To find the pressure at which the density of AlGa (P4/mmm) is 5.045 g/cm³, within 0.020 g/cm³, I ran a series of calculations with PBE in GPAW. Runs are possible only at 0, 2, 4, 6 and 8 GPa, so that is the set of settings to choose from.

To begin with I tried 0 GPa, which gave 4.574 g/cm³. Since the value was too low and pressure raises the density, the sensible next step was 4 GPa. It gave 4.833 g/cm³. A linear estimate from the last two runs gives roughly 7.3 GPa, and since 8 GPa is the nearest available setting, I ran that and obtained 5.050 g/cm³. Since this lies within the tolerance, the search was complete after three runs.